### Finding the strain along [11-20] under uniaxial stress that gives GaBP2 (R3m) a chosen minimum direct gap

I tried to determine the strain along [11-20] under uniaxial stress at which GaBP2 (R3m) reaches a minimum direct gap of 0.825 eV, allowing a deviation of 0.020 eV. All runs were done with PBE in CP2K 2026.2. Only 0, +1.5, +3 and +4.5 % could be used as settings in my runs.

At 0 %, where I began, the value came out as 1.149 eV. I began with the extreme setting, but the value it gave was too high. All remaining settings lay on one side of it. With +1.5 % I obtained 1.015 eV. A linear estimate from the last two runs put the target at about +3.6 %. I could not use that value exactly, so I ran +3 % instead and obtained 0.886 eV. To go further in the same direction, I ran +4.5 % next and obtained 0.784 eV. So the search ended here. The settings +3 % and +4.5 % are next to each other, and their results bracket 0.825 eV without either being close enough. I report +4.5 % as the closest, with 0.784 eV. Drawing a straight line between the two results, I estimate that the target would be reached at about +3.9 %.